Using GPAW with PBE, the maximum zone-centre phonon frequency without LO shift was computed candidate by candidate to find which of 8 crystals of space group P2/m comes to 586 cm⁻¹ within 20 cm⁻¹.

For reference, the table below lists the mean nearest-neighbour distance of all candidates, taken from earlier calculations.

```
candidate  mean nearest-neighbour distance (Å)
SrCuF3                                    2.04
AlNiCu2                                   2.52
CaGa2C2                                   2.15
CaCuF3                                    1.99
K6BrCl5                                   3.18
RuOsAs4                                   2.47
MgCuF3                                    1.90
Cs5RbBr6                                  3.75
```

Earlier results for crystals of space group P2/m show that those with a larger mean nearest-neighbour distance mostly have a lower maximum zone-centre phonon frequency without LO shift. This trend guided the choice of candidates. The search opens with SrCuF3, whose maximum zone-centre phonon frequency without LO shift comes out at 547 cm⁻¹. Since the value is below the target, the next choice is MgCuF3, whose mean nearest-neighbour distance is smaller at 1.90 Å. The result is 584 cm⁻¹. The search thus ends with this crystal, which meets the target within the tolerance.